## A screen of crystals of space group Cm for a chosen volume per atom

The task is to find, among 11 crystals of space group Cm, a crystal with a volume per atom of 28.358 Å³, within 0.600 Å³. Each candidate is calculated in turn with PBE+D3(BJ) in the unnamed plane-wave code. We already have the mean atomic mass for all candidates, as listed below.

\begin{tabular}{lr}
\hline
candidate & mean atomic mass (u) \\
\hline
Be2IBr3 & 64.1 \\
MgSn3O4 & 55.6 \\
P4SeS5 & 36.3 \\
AlGa2In3Se3S3 & 70.3 \\
AlB5PN5 & 15.2 \\
NbW3Se6S2 & 98.5 \\
Al2BiBr & 85.7 \\
VWMo2SO7 & 47.6 \\
Sn2SeS3 & 68.8 \\
Ta2NiP3F3 & 63.4 \\
W2MoTe3Se3 & 120.4 \\
\hline
\end{tabular}

In earlier results for crystals of space group Cm, mean atomic mass and volume per atom mostly rise together: a higher mean atomic mass tends to mean a larger volume per atom.

Our first calculation is for AlB5PN5, and it gives a volume per atom of 11.910 Å³. Too low. We move to Al2BiBr, whose mean atomic mass is higher at 85.7 u, and get 28.188 Å³. That lies close enough to 28.358 Å³, so this is the crystal the search was meant to find.